A crystal with a mean nearest-neighbour distance of 2.6226 Å within 0.0400 Å is sought among 13 crystals that contain hafnium. The calculations, performed one candidate at a time, employ MACE-MPA-0+D3(BJ) in MACE.

The table below lists the previously known mean atomic mass of each candidate.

```
candidate,mean atomic mass (u)
HfSe2 (Pca2_1),112.1
ZrHfCl8 (P2),55.3
HfSiO4 (Cmc2_1),45.1
Sr2ZrHfO6 (P4/mmm),54.1
Ba3HfTi2O9 (Amm2),55.3
CeHfO4 (P4/mmm),63.8
Sr2HfTiO6 (P4/m),49.8
KYHf2O6 (Amm2),58.1
Hf2AsClO2 (P2_1),83.2
ZrHf2Se6 (P-31m),102.4
ZrHfVS6 (P3m1),57.0
BaHfN2O8 (P-3m1),39.3
ZrHfO4 (I-4m2),55.6
```

Within crystals that contain hafnium, a higher mean atomic mass has mostly been found together with a larger mean nearest-neighbour distance in previous results, and this observation informs which candidate is examined next. Calculation of the mean nearest-neighbour distance of ZrHfCl8, the first candidate, gives 2.3895 Å. The value lies below the target. The next candidate, CeHfO4, has a higher mean atomic mass of 63.8 u and gives 2.2401 Å. The result for CeHfO4 moved away from the target, contrary to the rule of thumb, indicating that the mean atomic mass is not the only factor. The search continues. With the result too low, Hf2AsClO2 is selected for its higher mean atomic mass (83.2 u). Its calculated value is 2.2436 Å. This result is too low, so a crystal with a higher mean atomic mass is chosen next: HfSe2, with a mean atomic mass of 112.1 u. It gives 2.6185 Å. This crystal is therefore the one sought, and the search ends after four runs.